The task is to find the share of S replaced by Se at which the lattice parameter a of Cu2AuAsS4 (P-42m) reaches 5.617 Å, within 0.010 Å. Each run is a PBE calculation in VASP 6.6.1. The workflow accepts 0, 25, 50, 75 and 100 % as settings and no others.

At 0 %, the first run yields 5.499 Å.
Only settings on one side of the first run remain, since that run sat at the end of the range and fell below the target. Running 25 % gives 5.573 Å.
From the last two runs, a linear estimate places the target at about 40 %. At 50 %, the nearest setting available, the result is 5.623 Å.
That lies within the tolerance, which ends the search.

The following table records every run in the sequence in which it was carried out.

| share replaced (%) | a (Å) |
|---|---|
| 0 | 5.499 |
| 25 | 5.573 |
| 50 | 5.623 |